Among 13 crystals that contain arsenic, the aim was a minimum direct gap of 0.49 eV to within 0.05 eV. Each candidate was calculated in turn with PBEsol in FLEUR. The geometries used here came from an earlier relaxation with r2SCAN. Each candidate's mean atomic mass, known beforehand, is listed here.

```
candidate    structure  mean atomic mass (u)
KSnAs           P6_3mc                  77.6
AlGaInAs3         P3m1                  72.7
CoAsS           Pca2_1                  55.3
Al3CuAs2S2       P-4m2                  44.8
KMgAs           P4/nmm                  46.1
AlB2As3           P3m1                  45.6
Al3AuAs2Se2      P-4m2                  73.2
AlInAs2          I-42d                  72.9
B3As2P            Imm2                  35.5
AlGa2AsP2        I-4m2                  50.5
Ca2AsI            P3m1                  70.5
GaAlAs2           P3m1                  61.6
ScAsO4            Cmmm                  30.6
```

The choice was guided by earlier results for crystals that contain arsenic: a higher mean atomic mass mostly went with a smaller minimum direct gap.

First, Ca2AsI was calculated and gave 2.09 eV. The result was above the target, so KSnAs came next, at a higher mean atomic mass of 77.6 u. It gave 0.46 eV. This was the crystal being looked for, and the search ended there.